The question is which of the 15 crystals with the zinc-blende structure reaches an elastic constant C11 of 49.02 GPa within 9.00 GPa. Each candidate gets its own calculation with PET-OMat-S in UPET. The candidates and their volumes per atom from earlier calculations are listed in the table.

```
candidate  volume per atom (Å³)
ZrC                      16.515
MgS                      23.102
GaP                      20.870
InSb                     36.496
SiC                      10.476
HfC                      15.956
ScN                      14.668
CuCl                     19.720
InP                      26.456
TaC                      14.130
NbC                      14.369
BAs                      13.980
ZnSe                     23.636
HgSe                     30.821
SiGe                     21.954
```

Earlier results for crystals with the zinc-blende structure show that a larger volume per atom mostly goes with a lower elastic constant C11. This guides the choice among the candidates. The search starts with ScN, whose elastic constant C11 is 176.14 GPa. The result lies above the target. Next is ZnSe, with a larger volume per atom of 23.636 Å³. It gives 78.84 GPa. A straight line through the last two results puts the target at a volume per atom of about 26.384 Å³. Of the candidates left, InP is closest, at 26.456 Å³. It gives 84.80 GPa. This is a step away from the target, contrary to the rule of thumb. The volume per atom of InP did not predict it well. The search continues. The next candidate, HgSe, has a larger volume per atom of 30.821 Å³, since the last result was too high. It gives 49.96 GPa. This crystal is the one sought. No further candidates need checking.